For BaSrBrN (R3m), I searched for the strain along [0001] under uniaxial stress that gives a volume per atom of 26.758 Å³ within 0.020 Å³, using calculations with PET-MAD-S 1.6 in UPET. The settings available to me were -1.2, 0, +1.2 and +2.4 %, and no others.

At 0 %, where I began, the value came out as 26.917 Å³. The value so far was too high. Since stretching a crystal usually gives it more volume, I moved to -1.2 %, which gave 26.752 Å³. Because this result is within the tolerance of the target, I did not need any further runs. Between the runs, the value should pass exactly 26.758 Å³ at about -1.16 %, according to an interpolation.